We're looking through 12 crystals of space group I-42d that contain fluorine for a formation energy of -2.069 eV/atom, with a tolerance of 0.020 eV/atom. The formation energy of each candidate is calculated with PBE+U in VASP as we go. Each candidate comes with a known mean atomic mass:

```
candidate  mean atomic mass (u)
FeP2F12                   23.05
FeSb2F12                  35.16
MnCr2F12                  25.79
MnAs2F12                  28.85
NiP2F12                   23.24
FeAs2F12                  28.91
MnIr2F12                  44.49
MgV2F12                   23.61
V2CdF12                   29.48
MnBi2F12                  46.72
MnP2F12                   22.99
NiSb2F12                  35.35
```

Going by earlier results for crystals of space group I-42d that contain fluorine, those whose mean atomic mass is higher mostly have a formation energy that is higher. That steers the next pick.

Our first calculation is for NiP2F12, which comes to -2.752 eV/atom.

This undershoots. The search turns to MnIr2F12, whose mean atomic mass is higher at 44.49 u. The result is -2.062 eV/atom.

So the search is over, since this crystal is the one being looked for.